For MgO (zinc blende), we search for the thickness of a film with (110) faces that gives a minimum direct gap of 4.706 eV within 0.005 eV. The runs use HSE06+D3(BJ) in VASP. The crystal structures were relaxed with r2SCAN beforehand. Calculations are available only at 6.5, 11.4, 16.3 and 21.2 Å.

The first run, at 6.5 Å, gives 4.627 eV. The search began at an end of the available settings. That result falls short of the target. The next candidate is 11.4 Å, on the only side left. It yields 4.641 eV. The change was in the right direction but too small. We go further, to 21.2 Å, and obtain 4.734 eV. Runs at 11.4 Å and 21.2 Å bracket the target. We try 16.3 Å, between them, and obtain 4.708 eV. The tolerance is met, and the search ends here.